## Finding the biaxial strain in the (001) plane that gives Sr3ZrHf2O9 (P4/mmm) a chosen strain normal to the plane

The aim of this experiment is to find the biaxial strain in the (001) plane at which Sr3ZrHf2O9 (P4/mmm) has a strain normal to the plane of -1.17 %, with a tolerance of 0.10 %. The runs use PBEsol in the unnamed plane-wave code. Calculations are available only at the following settings: -3, -1.5, +1.5 and +3 %.

The first run, at +1.5 %, gives -0.60 %.

So far the result is too high. It is known that a crystal that is stretched in a plane usually gets thinner across it. The search therefore continues with +3 %, and the calculation returns -1.14 %. That is within the tolerance, and no further run is needed.